### Tuning the density of WMo3Se8 (Imm2) by biaxial strain in the (010) plane

For WMo3Se8 (Imm2), the question was at which biaxial strain in the (010) plane its density would equal 7.569 g/cm³, to within 0.020 g/cm³. Runs with PBE+D3(BJ) in VASP were made to answer it. Only the settings 0, +1.2, +2.4 and +3.6 % were available for the runs.

Starting at 0 %, the first result was 7.723 g/cm³. At this stage the result was too high. It is known that stretching a crystal usually lowers its density, so the search moved to +2.4 %. There the value was 7.435 g/cm³. A straight line through the last two runs reached the target at about +1.3 %. The nearest available setting was +1.2 %, which gave 7.577 g/cm³. This was within the tolerance, and the search ended there.